For ZnTl2I4 (P2_1), the share of I replaced by Cl is sought at which the lattice parameter a equals 7.713 Å within 0.100 Å. All runs use PBE in VASP. Runs exist for 0, 50, 75 and 100 % only.

The search begins at 100 %, with a result of 7.207 Å. Too low a value at the very first setting, which lies at one end of the range, leaves settings on one side only. Of these, 75 % is tried next and gives 7.233 Å.

The last step went the right way but not far enough, so the next run goes further, to 50 %. It gives 7.308 Å. A further step in the same direction, to 0 %, returns 7.986 Å. No setting meets the target. Neighbouring settings 0 % and 50 % give results on either side of 7.713 Å, both outside the tolerance. Of the two, 0 % comes closest with 7.986 Å, and a linear interpolation places the target at about 20 %.

Listed in order of execution, the runs are as follows.

| share replaced (%) | a (Å) |
|---|---|
| 100 | 7.207 |
| 75 | 7.233 |
| 50 | 7.308 |
| 0 | 7.986 |